Target: band gap of 1.703 eV, tolerance 0.100 eV. Candidates: 14 crystals that contain lead. Method: LDA. Program: GPAW. Calculations are made one candidate at a time. The crystal structures were relaxed beforehand with r2SCAN. For guidance, the previously known mean atomic mass of each candidate is listed.

| candidate | structure | mean atomic mass (u) |
|---|---|---|
| Pb2SeS | Pmn2_1 | 131.4 |
| SnPbBiSbCl2O4 | Cm | 79.2 |
| Pd8SiPb3 | P-6m2 | 125.1 |
| HfSi3PbO9 | P-6c2 | 43.9 |
| ZrIn2PbO6 | R32 | 62.4 |
| SrZr2PbO6 | P4/mmm | 57.3 |
| SrPbO3 | I4/mcm | 68.6 |
| Cd2Pb2TeSeS2 | Amm2 | 113.7 |
| ZrSnPb2O6 | Pmm2 | 72.0 |
| ZrAl2PbO6 | P4/mmm | 44.8 |
| Si3Ge4Sn8Pb | P3m1 | 95.7 |
| Ge2PbS3 | Immm | 74.8 |
| SnPb | P-6m2 | 163.0 |
| CdPbS2 | P-4m2 | 95.9 |

For crystals that contain lead, earlier results indicate that mean atomic mass and band gap mostly move in opposite directions: a higher mean atomic mass goes with a smaller band gap. This relation is used to select candidates.

The search begins with SrZr2PbO6, which gives 3.004 eV. To lower the result, Si3Ge4Sn8Pb is chosen, whose mean atomic mass is higher (95.7 u). Its value is 0.000 eV. The two most recent results, on a straight line, reach the target at a mean atomic mass of approximately 73.9 u. Calculated next: Ge2PbS3 (74.8 u), with 0.000 eV. Below target. Selecting a lower mean atomic mass: ZrIn2PbO6, mean atomic mass 62.4 u, result 1.759 eV. The result agrees with the target of 1.703 eV within the tolerance. This crystal is therefore the one sought, found after four runs.